For BaFe2AsP (I4mm), the goal is an in-plane stress of -2.8 GPa within 0.6 GPa, and PBEsol calculations in GPAW are used to find the biaxial strain in the (110) plane that achieves it. Only the settings -3, -1.5, +1.5 and +3 % were available for the calculations, and any answer must be drawn from them.

We begin at +3 %, which yields 4.9 GPa. The value so far was too high. Because more stretching needs more tensile stress, the next run used +1.5 %, which gave 2.6 GPa.

A linear estimate from the last two runs points to about -2.0 %, so we run at -1.5 %, the closest available setting, and obtain -3.0 GPa. The result falls within the tolerance, which ends the search after three runs.